Finding the biaxial strain in the (100) plane that gives Al3InPd2 (Fmm2) the in-plane stress we want

Here we're looking for the biaxial strain in the (100) plane that gives Al3InPd2 (Fmm2) an in-plane stress of 3.7 GPa, within 0.4 GPa. The calculations are done with MACE-MPA-0 in MACE. Keep in mind that the choices are -2, -1, +1 and +2 %. We can't do a run at any other setting.

At -2 %, the result is -4.2 GPa. So far the result is too low. The physics helps here: more stretching needs more tensile stress. Following that, we pick +1 %, which comes out at 1.9 GPa. If you draw a straight line through the last two points, it reaches the target near +1.9 %. So we go to +2 %, the closest available, and get 3.7 GPa. So we're within the tolerance, and that ends the search.